This search looks among 10 crystals that contain tin for one whose minimum direct gap is 1.039 eV within 0.100 eV, calculating candidates one by one with HSE06 in VASP. The mean nearest-neighbour distance of each candidate is known from earlier calculations and is listed in the following table.

```
candidate   structure  mean nearest-neighbour distance (Å)
MgSnSbP    I2_12_12_1                                2.621
SnPbO3         I4/mcm                                2.171
Ca2SiSnP4         I-4                                2.427
CsSnI3           Cmcm                                3.334
SiSn             Pmma                                2.519
SnS2            I-42d                                2.401
GeSnO4            I-4                                1.772
ZnSnN2           R-3m                                2.216
Ba2TiSnO6        P4mm                                2.130
MgSn2S3          Immm                                2.709
```

Among crystals that contain tin, a larger mean nearest-neighbour distance has mostly gone with a smaller minimum direct gap in earlier results, which helped direct the search.

The first calculation, for GeSnO4, yields 4.954 eV. The result is above the target, so MgSn2S3, with a larger mean nearest-neighbour distance of 2.709 Å, is calculated next and gives 1.070 eV. The search thus ends with this crystal as the one that was sought.